### Selection among crystals that contain copper by minimum direct gap

A crystal is sought among 11 crystals that contain copper whose minimum direct gap lies within 0.080 eV of 1.525 eV. The candidates are calculated in turn with GFN1-xTB, run in tblite 0.8.0.

The table below gives the volume per atom of every candidate, taken from earlier calculations.

```
candidate,structure,volume per atom (Å³)
CuI,wurtzite,29.72
CuAg3Cl4,R-3m,20.20
CuI,zinc blende,29.68
CuAg3Br2Cl2,R-3m,21.83
Cu2HgI4,P-42m,34.03
Cu2BrCl,P3m1,22.62
CuCl,rock salt,16.74
Cu2IBr,Pmc2_1,27.16
Cu3AgBr4,P-43m,26.09
CuCl,CsCl type,15.65
Cu4BrCl3,P4/mmm,16.60
```

For crystals that contain copper, earlier results indicate that a larger volume per atom mostly goes with a larger minimum direct gap. The search uses this relation.

First, CuAg3Cl4 is calculated, with a minimum direct gap of 0.787 eV. The result is below the target. The next candidate should have a larger volume per atom, and Cu3AgBr4 (volume per atom 26.09 Å³) gives 2.099 eV. Linear estimate from the last two results: the target should lie at a volume per atom near 23.51 Å³. The closest remaining candidate is Cu2BrCl, with 22.62 Å³. Its result is 1.825 eV. The value is too high. Moving to a smaller volume per atom, we calculate CuAg3Br2Cl2, whose volume per atom is 21.83 Å³, and obtain 1.216 eV. The search ends here without a result. According to the results so far and the rule that guided the search, the volume per atom of the wanted crystal should lie in the interval from 21.83 Å³ to 22.62 Å³. No untried candidate has a volume per atom in that interval. The closest value, 1.825 eV, belongs to Cu2BrCl.